Which biaxial strain in the (001) plane gives ZnCdC4S4N4 (I-4) a band gap of 3.56 eV, within 0.01 eV? Runs with PBEsol in Quantum ESPRESSO 7.5 settle it. You can run the calculation at -2.4, -1.2, 0, +1.2 and +2.4 %, but at no other setting.

The run at 0 % comes first and returns 3.53 eV. Since one run cannot tell which way raises the value, the next run is at -2.4 %, giving 3.59 eV. The linear estimate from the last two runs is about -1.2 %, so the next run is at -1.2 %, the closest available setting: 3.56 eV. The result is close enough to 3.56 eV, and the search ends here.